Finding the biaxial strain in the (010) plane that gives YSc2Ga3N6 (C2) a chosen volume per atom

We want the biaxial strain in the (010) plane at which YSc2Ga3N6 (C2) has a volume per atom of 11.258 Å³, within 0.010 Å³. To find it, runs are made with PET-OMat-S+D3(BJ) in UPET. Runs are possible at 0, +0.5, +1 and +1.5 % and at no other settings.

A first calculation at 0 % yields 11.021 Å³. The value so far is too low. Since stretching a crystal usually gives it more volume, the next setting to try is +1 %, which gives 11.181 Å³. Drawing a straight line through the last two results, we expect the target at about +1.48 %. The nearest setting we can use is +1.5 %. It gives 11.263 Å³. This is within the tolerance of the target, and the search is complete.